**Determination of the share of Y replaced by Zr that yields a target elastic constant C44 in YB2 (P6/mmm)**

At which share of Y replaced by Zr does the elastic constant C44 of YB2 (P6/mmm) attain 248 GPa, within a tolerance of 5 GPa? This question is addressed by PBEsol calculations in VASP. The available runs are restricted to settings of 0, 25, 75 and 100 %.

At 100 %, the first result is 264 GPa. A result that is too high at the outermost setting leaves only one direction open. The subsequent run therefore used 75 %, for which the value was 245 GPa.

The value thus meets the target of 248 GPa within the stated tolerance, and the search ends here after two runs. The interpolated setting for exactly 248 GPa is approximately 78.9 %.